Pressure as a control on the lattice parameter c of YScGaN3 (Imm2)

I now ask what pressure brings the lattice parameter c of YScGaN3 (Imm2) to 9.403 Å, allowing a tolerance of 0.007 Å. To find out, I carried out a series of PBEsol calculations in VASP. The available data are limited to the settings 0, 2.5, 5, 7.5 and 10 GPa.

I started the search at 0 GPa, where the value comes out as 9.493 Å.

The search has so far produced a value that is too high. As pressure usually shortens the lattice parameters, the setting to try next is 2.5 GPa. Its result is 9.454 Å.

Drawing a straight line through the two most recent points, I expect the target at about 5.8 GPa. The nearest setting I can use is 5 GPa, giving 9.416 Å.

That step was in the right direction but too short. The next run, further on at 10 GPa, gives 9.347 Å.

The target thus lies between the results at 5 GPa and 10 GPa, so I tried 7.5 GPa, which lies between them. It gives 9.381 Å.

I have to conclude that none of the available settings is within the tolerance. The results for the neighbours 5 GPa and 7.5 GPa bracket the target of 9.403 Å. Of these, 5 GPa comes closest, giving 9.416 Å. A straight line through the two results would meet the target at roughly 5.9 GPa.

For reference, I collect every run from this section in the following table, in the order in which they were carried out.

```
pressure (GPa)  c (Å)
0               9.493
2.5             9.454
5               9.416
10              9.347
7.5             9.381
```